Search for the strain along [001] under uniaxial stress that gives TaNb7N8 (Fmm2) a target volume per atom

The strain along [001] under uniaxial stress is to be found at which TaNb7N8 (Fmm2) has a volume per atom of 10.477 Å³, within 0.009 Å³. Calculations are done with PBEsol in VASP 6.6.1. The available settings are limited to -3, -2, -1 and 0 %.

A first run at 0 % gives 10.644 Å³. The value so far is too high. Since stretching a crystal usually gives it more volume, -2 % was run next. It gave 10.529 Å³. A linear estimate from the last two runs puts the target near -2.9 %. The closest setting available is -3 %, which gives 10.473 Å³. The target is reached within the tolerance, and the search is stopped.